# Debye temperature among crystals that contain sodium

Here the candidates are 13 crystals that contain sodium, and the target is a Debye temperature of 329 K within 20 K. We compute it with PBEsol in VASP 6.6.1 for one crystal at a time. The table below lists the volume per atom for each candidate, taken from earlier calculations.

| candidate | structure | volume per atom (Å³) |
|---|---|---|
| NaLiTa2O6 | R32 | 11.3 |
| NaNbN2 | R-3m | 11.8 |
| NaMgF3 | cubic perovskite | 11.8 |
| NaLi2As | Heusler | 16.2 |
| NaLiAl2O4 | C2/m | 8.9 |
| NaPt2S3 | R-3m | 20.3 |
| NaLaTa2O6 | Fm-3m | 12.7 |
| NaSnN | P6_3mc | 17.3 |
| Na4SiGeO6 | Cm | 13.4 |
| NaCuO | P4/mmm | 14.0 |
| NaLi2LaSb2 | P-3m1 | 23.8 |
| NaMnH3 | cubic perovskite | 10.1 |
| Na3CaYSe4 | P-43m | 30.3 |

In earlier work on crystals that contain sodium, crystals with a larger volume per atom mostly had a lower Debye temperature. We rely on this trend, within crystals that contain sodium, to pick the next candidate.

Starting with Na4SiGeO6, we find a Debye temperature of 452 K. The value exceeds the target. Next is NaSnN, with a larger volume per atom, namely 17.3 Å³. The calculation gives 335 K. We have found the crystal we were looking for, after two runs.